To find a crystal with a transverse speed of sound of 2.42 km/s (within 0.09 km/s) among 11 crystals of space group P-6, I ran PET-MAD-S 1.6 calculations in UPET, one candidate after another.

The candidates' volumes per atom, from calculations done earlier, are set out in this table:

```
candidate	volume per atom (Å³)
Hf3Rh3SiGe2	16.06
HfWN2	11.55
Hf3Rh3Si2Ge	15.74
Pd6SiGe2	14.80
ZrWN2	11.77
Ta2NbV3N6	10.51
Pd6Si2Ge	14.42
TaNbVN3	10.75
GaPt6SiGe	15.09
Ta5VN6	11.13
Ca3Ag3BiP2	21.99
```

Within crystals of space group P-6, earlier results point to a lower transverse speed of sound for those with a larger volume per atom in most cases, so I used that as a guide.

1. For TaNbVN3, the first candidate, the transverse speed of sound came out as 4.09 km/s.
2. Since the result is above the target, I picked Hf3Rh3SiGe2, whose volume per atom is larger, at 16.06 Å³. It came out at 2.66 km/s.
3. Too high, so I moved to a crystal with a larger volume per atom, namely Ca3Ag3BiP2 (21.99 Å³), which gave 2.40 km/s.

So this is the crystal in question, and the search ended after three runs.